### Si2GeC (P-4m2): finding the right biaxial strain in the (001) plane for a target Fermi velocity

We want the Fermi velocity of Si2GeC (P-4m2) at 4.6 ×10⁵ m/s, within 0.1 ×10⁵ m/s, and need the biaxial strain in the (001) plane that gets us there. Method: LDA, program: Quantum ESPRESSO 7.5. The available settings are limited to -2, -1, 0 and +1 %, and the answer must be sought among these.

We started at 0 % and got 5.0 ×10⁵ m/s. Above target. A second run at -1 % should show the direction. It gives 5.4 ×10⁵ m/s. Going by a linear estimate, about +1.0 %. The nearest setting is +1 %, giving 4.6 ×10⁵ m/s. That meets the target: +1 % gives 4.6 ×10⁵ m/s, after three runs.